At what strain along [001] under uniaxial stress does the uniaxial stress of Ta3Si (P4_2/n) reach -4.0 GPa, within 0.4 GPa? We answer this with calculations using PBEsol in the unnamed plane-wave code. Only the following settings are available for runs: -1.6, -0.8, +0.8 and +1.6 %.

A first calculation at +1.6 % yields 3.7 GPa. The value so far is too high. Since more stretching needs more tensile stress, the next setting should be +0.8 %. The run at +0.8 % gives 1.9 GPa.

From a straight line through the last two points we estimate -1.82 %. The closest setting available is -1.6 %, giving -4.0 GPa. Since this is within the tolerance, the search is finished after three runs.